### Search over strain along [001] under uniaxial stress for a chosen volume per atom of HfTi3O8 (C2/m)

The question was at which strain along [001] under uniaxial stress the volume per atom of HfTi3O8 (C2/m) would be 11.131 Å³, with a tolerance of 0.005 Å³. It was answered by runs with PBE in the unnamed code. At no setting other than -1.6, -0.8, 0, +0.8 and +1.6 % was a run possible.

The first run, at 0 %, gave 11.184 Å³. -0.8 % was tried next and gave 11.158 Å³. It had been chosen because the value was too high and because stretching a crystal usually gives it more volume. A linear estimate from the last two runs gave about -1.63 %, and the calculation was therefore made at -1.6 %, the nearest setting, yielding 11.130 Å³. This lay within the tolerance, and no further settings were tried.